**Determination of the biaxial strain in its plane required for a target band gap in BiSbS3 (single layer)**

The aim was to identify the biaxial strain in its plane at which BiSbS3 (single layer) has a band gap of 1.245 eV, within 0.020 eV. To this end, r2SCAN calculations were carried out with VASP. The structures used here were obtained from a preceding relaxation with PBE. Runs can be performed only at the settings -1.6, -0.8, 0, +0.8 and +1.6 %, and no intermediate values are accessible.

The search was started at 0 %, where 1.091 eV was found. As the result fell short of the target and one run does not indicate the direction, a second calculation was performed at -0.8 %, yielding 1.176 eV.

A straight line through the last two runs reaches the target at about -1.45 %. The nearest available setting, -1.6 %, gave 1.251 eV. The deviation from the target of 1.245 eV is smaller than the tolerance, and the search was stopped at this point.